Calculations with SevenNet-l3i5 in SevenNet serve to determine the share of In replaced by Sc at which In2Si2O7 (C2/m) reaches a density of 3.254 g/cm³, within 0.080 g/cm³. Calculations can be carried out only at the following settings: 0, 25, 50, 75 and 100 %.

The first run, at 25 %, gives 4.462 g/cm³. A second run at 75 % is needed, as the value is too high and one point does not show the direction. It gives 3.691 g/cm³.

Right direction, but not far enough yet. At 100 %, further along, the result is 3.294 g/cm³. The search is complete, since this value is within the tolerance.

Listed in the following table are all runs, in the order they were made.

```
share replaced (%)  density (g/cm³)
25                            4.462
75                            3.691
100                           3.294
```